Setting the band gap of CsPbBrCl2 (P4/mmm) by adjusting the strain along [100] under uniaxial stress

The question here is at which strain along [100] under uniaxial stress the band gap of CsPbBrCl2 (P4/mmm) reaches 1.671 eV, to within 0.010 eV. We answer it with SCAN calculations in GPAW. The geometries used here come from an earlier relaxation with PBEsol. We can run calculations at -3, -2, -1 and 0 % and at no other settings.

We start at 0 %, which gives 1.874 eV. The first setting tried sits at the edge of the range, and the result was too high. Only settings on one side are left to try. −2 % comes next and yields 1.746 eV.

On a straight line through the two most recent points, the target would be met at about −3.2 %. The closest available setting, −3 %, gives 1.674 eV. That is within the tolerance, and the search is complete.